Objective: a net spin moment per atom of 2.87 μB ± 0.20 μB among 15 crystals that contain gadolinium. Method: PBEsol in VASP 6.6.1, one candidate per run. For each candidate, the mean nearest-neighbour distance from earlier calculations is as follows.

```
candidate,mean nearest-neighbour distance (Å)
Gd2In (P6_3/mmc),3.17
Gd2AlGaO6 (R3),2.00
GdZnTl (P6_3/mmc),2.88
LaGdC12 (Fm-3m),1.54
Gd2Se2O (Pnma),2.49
Gd2SeO2 (I4/mmm),2.45
GdFe5 (P6/mmm),2.48
Gd2TiN3 (Immm),2.26
LaGd2YO6 (P3m1),2.32
LiGdO2 (I4_1/amd),2.25
GdPd (Cmcm),2.89
GdMn (CsCl type),3.01
GdPt3 (Cu3Au type),2.89
GdInO3 (P3m1),2.23
GdAlGa2O6 (Cm),1.88
```

The choice of candidates follows a trend seen earlier for crystals that contain gadolinium. Where the mean nearest-neighbour distance is larger, the net spin moment per atom is mostly larger as well.

Starting with Gd2AlGaO6, the calculated net spin moment per atom is 1.40 μB. The value falls short of the target. Next is Gd2Se2O, which has a larger mean nearest-neighbour distance (2.49 Å). Result: 2.80 μB. The search ends here with this crystal. Total: two runs.